## Biaxial strain in the (0001) plane as a means to set the density of CaGa2P2 (P6_3/mmc)

PBE calculations with VASP 6.6.1 locate the biaxial strain in the (0001) plane giving CaGa2P2 (P6_3/mmc) a density of 3.74 g/cm³ (tolerance 0.01 g/cm³). Calculations are available only at 0, +0.8, +1.6 and +2.4 %.

The run at +0.8 % returns 3.70 g/cm³. The result so far is too low. Given that stretching a crystal usually lowers its density, 0 % is run next and yields 3.74 g/cm³. With this result within tolerance, the search for 3.74 g/cm³ ends.